We run Quantum ESPRESSO with PBE on TiO2 (rutile) and change the biaxial strain in the (001) plane until the density lands on 4.057 g/cm³, within 0.020 g/cm³. The settings we can actually compute are -3, -1.5, 0, +1.5 and +3 %, and that is the full list.

The first run, at 0 %, gives 4.144 g/cm³. Right now we are too high. Here the physics helps: stretching a crystal usually lowers its density. That points us to +1.5 %, which gives 4.058 g/cm³. Close enough: the result sits within the tolerance, so the search ends here.